The search covered 9 crystals of four elements, and the aim was a minimum direct gap of 2.11 eV, within 0.10 eV. The minimum direct gap was obtained for each candidate in turn with PBEsol in PySCF. Relaxation of the crystal structures had been carried out earlier, with PBE.

The values of the mean atomic mass, known in advance for each candidate, are collected below.

| candidate | structure | mean atomic mass (u) |
|---|---|---|
| SrSn2PbO6 | P4/mmm | 62.8 |
| ZnCdTeSe | Pmm2 | 96.1 |
| ZrHfSn2O8 | Cmm2 | 52.9 |
| CaZr2PbO6 | P4/mmm | 52.6 |
| Al3InAs2P2 | Fmm2 | 50.9 |
| Hg2PbSeS2 | P3m1 | 125.2 |
| ZrHfSi2O8 | Cmm2 | 37.8 |
| ZrHfGe2O8 | Cmm2 | 45.2 |
| Ca2ZrHfS6 | R3 | 54.2 |

The selection was guided by earlier results for crystals of four elements, in which the minimum direct gap was mostly smaller where the mean atomic mass was higher.

Starting with ZnCdTeSe, the calculation gave 0.34 eV.

As the value was below the target, ZrHfGe2O8 was calculated next, having a lower mean atomic mass, 45.2 u. It gave 2.15 eV.

This crystal matched the target, and the search was complete after two runs.